Here is how I found the share of Si replaced by Al at which CoSi (P2_13) has a lattice parameter a of 4.499 Å, to within 0.008 Å. All runs were done with PET-OMat-S in UPET. I should add that I can only run the calculations at 0, 37.5, 50, 75 and 100 % and at nothing in between.

The first setting was 37.5 %, with a result of 4.482 Å.

The value was too low. A single run says nothing about the direction, so the second run went to 75 %, where the result was 4.547 Å.

The last two runs, joined by a straight line, point to about 47 %. I ran the nearest setting available, 50 %, which came out at 4.502 Å.

Since this lies within the tolerance, the search was complete after three runs.